**Finding the shear strain between [110] and [001] that gives TaCo2Ru (P4/mmm) a chosen mean nearest-neighbour distance**

For TaCo2Ru (P4/mmm), the question is which shear strain between [110] and [001] gives a mean nearest-neighbour distance of 2.589 Å within 0.002 Å. It is answered with r2SCAN calculations, run in GPAW 26.7.0. Runs are possible at 0, +1.8, +3.6 and +5.4 %, and not at any setting in between.

Starting at +1.8 %, the calculation gives 2.605 Å. With the result too high and only one point so far, a second run at +5.4 % is needed. It yields 2.572 Å. Following a straight line through the last two runs, the target lies near +3.5 %. The next run uses +3.6 %, the nearest setting, and gives 2.588 Å. Since this falls within the tolerance, the search is complete after three runs.